# Mean nearest-neighbour distance of C (diamond) as a function of share of C replaced by Si

The aim of this series of runs is to find the share of C replaced by Si at which the mean nearest-neighbour distance of C (diamond) reaches 2.34 Å, within 0.04 Å. Each run is an LDA calculation in CP2K. Because runs are possible only at 0, 25, 50, 87.5 and 100 %, any setting outside this list lies beyond what the data set can address.

A first calculation at 0 % returns 1.53 Å. The search began at one end of the settings, where the result turned out too low. Only one direction was left open after that, and the following run, at 25 %, gave 1.67 Å. The last step went in the right direction but not far enough, so the next run is made further on, at 50 %, and gives 1.87 Å. Since the last change helped but did not go far enough, the next calculation is placed at 87.5 %, beyond the previous setting. It gives 2.11 Å. Moving in the same direction as before, since the previous step fell short, the next run at 100 % yields 2.33 Å. That result lies close enough to the target of 2.34 Å, and no further runs were needed.

The following table records each of the runs described above, kept in the order in which they were made.

```
share replaced (%),mean nearest-neighbour distance (Å)
0,1.53
25,1.67
50,1.87
87.5,2.11
100,2.33
```